The biaxial strain in the (0001) plane at which the volume per atom of Zn5Te4S (R3m) reaches 26.6 Å³, within 0.1 Å³, is sought. It is determined by calculations with PBEsol in VASP. Calculations are available only at the settings -1.2, 0, +1.2 and +2.4 %.

Starting at 0 %, the calculation yields 26.2 Å³. The current value being too low, the next setting is taken on the side indicated by the fact that stretching a crystal usually gives it more volume. At +1.2 %, 26.6 Å³ is found. The target of 26.6 Å³ is thus reached within the tolerance, and the search ends here.